# Screening crystals of four elements for a set value of formation energy

Which of 12 crystals of four elements has a formation energy of -3.160 eV/atom, within 0.100 eV/atom? We calculate the formation energy for one candidate at a time, with r2SCAN in GPAW.

Known mean atomic masses of the candidates:

| candidate | mean atomic mass (u) |
|---|---|
| HfNb2Mo3N6 (P3m1) | 61.3 |
| AlAgW2O8 (P2/c) | 52.5 |
| Ti2WSi3Ge3 (C2) | 64.6 |
| PdRuSiGe (P2_1) | 77.1 |
| Mg6TeSe3S2 (Pm) | 47.9 |
| Sr3Sc2TiO9 (P-3m1) | 36.3 |
| Lu2TaNbO8 (I-4m2) | 62.6 |
| Ge3SnTe2S2 (P4/mmm) | 82.0 |
| Si3Ge5SnPb (Cm) | 77.3 |
| Ti3SnPb2O9 (P4/mmm) | 54.7 |
| MgCdGe2As4 (I-4) | 72.7 |
| ZrTiPb2O6 (Pmm2) | 64.9 |

For crystals of four elements, earlier results link a higher mean atomic mass mostly to a higher formation energy. The next candidate is chosen accordingly. Mg6TeSe3S2 comes first and gives -1.444 eV/atom. Since the value is too high, we pick Sr3Sc2TiO9, whose mean atomic mass is lower at 36.3 u. The result is -3.161 eV/atom. The target of -3.160 eV/atom is met, and the search ends with this crystal.